The task is to find which of 9 crystals with the rock-salt structure has a Sommerfeld coefficient of 1.229 mJ/(K²·mol of atoms), within 0.060 mJ/(K²·mol of atoms). The Sommerfeld coefficient is calculated for one candidate at a time, with PBEsol+DMFT in w2dynamics 1.1.5 on the bands of Quantum ESPRESSO 7.5. Relaxation of the structures was done first, with r2SCAN. The DMFT results are for the paramagnetic state at 600 K.

For each candidate, the maximum instantaneous d-shell moment is known from previous calculations. The table collects these values.

| candidate | max. instantaneous moment of a d shell (μB) |
|---|---|
| NbS | 1.773 |
| NiSi | 0.968 |
| VC | 1.723 |
| PdTe | 0.779 |
| MoP | 1.825 |
| NbN | 1.592 |
| NbB | 1.640 |
| MoC | 1.734 |
| TiN | 1.426 |

Among crystals with the rock-salt structure, a larger maximum instantaneous d-shell moment mostly goes with a larger Sommerfeld coefficient. Earlier results show this. The choice of candidate follows from it. First candidate: NbS. The calculation gives 2.583 mJ/(K²·mol of atoms). The result is too high. Next comes TiN, with a smaller maximum instantaneous d-shell moment of 1.426 μB. Its value is 1.165 mJ/(K²·mol of atoms). This lies below the target. The search moves to a larger maximum instantaneous d-shell moment. The candidate is NbN (1.592 μB), and it gives 1.210 mJ/(K²·mol of atoms). This is the crystal sought. The search is complete.